Search for the biaxial strain in the (10-10) plane that sets the mean nearest-neighbour distance of SiC (wurtzite)

For SiC (wurtzite), the biaxial strain in the (10-10) plane is sought at which the mean nearest-neighbour distance equals 1.8918 Å to within 0.0009 Å. Each run uses MEAM in LAMMPS 22 Jul 2025. Calculations are available only at -1.2, 0, +1.2 and +2.4 %.

We start at 0 %, which gives 1.8854 Å.
The value so far is too low. Since stretching a crystal usually moves its atoms apart, the next setting is +2.4 %, which gives 1.8919 Å.
The result lies within the tolerance, so the search stops here.
An exact value of 1.8918 Å corresponds, by interpolation between the runs, to about +2.36 %.